The question addressed here is at which share of Ta replaced by Nb the density of TaVC2 (P-6) reaches 9.8 g/cm³, within 0.2 g/cm³. It is answered by PET-OMAD-S calculations in UPET. The available runs are restricted to 0, 33.3, 66.7 and 100 %, and no intermediate settings can be computed.

The initial run is made at 100 % and yields 6.4 g/cm³. The search began at an extreme of the available settings. The value obtained there was too low, which leaves only settings on one side. Of these, 33.3 % is taken next and gives 8.6 g/cm³. The value moved towards the target but not far enough. Continuing in the same direction, the run at 0 % gives 9.7 g/cm³. Since this is within the tolerance, the search terminates here, having required three runs.